### Which of the crystals of space group R3m that contain nitrogen has the minimum optical phonon frequency we want

Which of 14 crystals of space group R3m that contain nitrogen has a minimum optical phonon frequency of 12.38 cm⁻¹, to within 3.00 cm⁻¹? To find out, the minimum optical phonon frequency is calculated for one candidate at a time with PET-OMat-S in UPET.

Previous calculations supply the bulk modulus of all the candidates, gathered in the table below.

| candidate | bulk modulus (GPa) |
|---|---|
| ScGaIn3N5 | 128 |
| Zr3HfC3N | 224 |
| Ti3V2C2N3 | 267 |
| Ti4AlCN4 | 256 |
| HfWCN | 293 |
| YGaIn3N5 | 120 |
| ZrHf6C4N3 | 238 |
| HfTa2Nb2N5 | 281 |
| TiNb4CN4 | 273 |
| HfVN2 | 176 |
| Al2In3P4N | 74 |
| Al2GaIn2N5 | 150 |
| In4Sb2PN | 45 |
| Zr2Ti2CN3 | 245 |

Among crystals of space group R3m that contain nitrogen, a higher bulk modulus has usually gone hand in hand with a higher minimum optical phonon frequency. That pattern steers the search.

Beginning with HfTa2Nb2N5, we obtain a minimum optical phonon frequency of 67.73 cm⁻¹. That is too high, so the next candidate should have a lower bulk modulus: Al2GaIn2N5, with 150 GPa. It gives 64.97 cm⁻¹. The last result is too high. Going to a lower bulk modulus means In4Sb2PN, with 45 GPa, and its result is 12.07 cm⁻¹. That settles it: this is the crystal that meets the target of 12.38 cm⁻¹.